### The mean nearest-neighbour distance of LuScTa2O8 (P2) as a function of strain along [001] under uniaxial stress

Calculations with PET-OMat-S, run in UPET 0.3.1, were set up to find the strain along [001] under uniaxial stress at which the mean nearest-neighbour distance of LuScTa2O8 (P2) reached 1.988 Å, give or take 0.001 Å. Only a fixed set of settings was available for the simulations: -1.5, 0, +1.5 and +3 %.

At +1.5 %, the starting point, the result was 1.982 Å.

With the current value too low, the search drew on a basic fact: stretching a crystal usually moves its atoms apart. Following it, the next run was made at +3 % and gave 1.987 Å.

That settled it. The result lay within the tolerance, and two runs had been enough.